Finding the strain along [001] under uniaxial stress that gives In2SbAs (P-4m2) the wanted volume per atom

I looked for the strain along [001] under uniaxial stress at which In2SbAs (P-4m2) has a volume per atom of 32.968 Å³, within 0.020 Å³. The runs used PBE in the unnamed code. Keep in mind that the settings are limited to -1.5, 0, +1.5 and +3 %.

I began with a run at +1.5 %. It came out at 33.131 Å³.

So far the value is too high. Since stretching a crystal usually gives it more volume, the next setting should be 0 %. It gives 32.971 Å³.

This lies within the tolerance of the target. The search took two runs.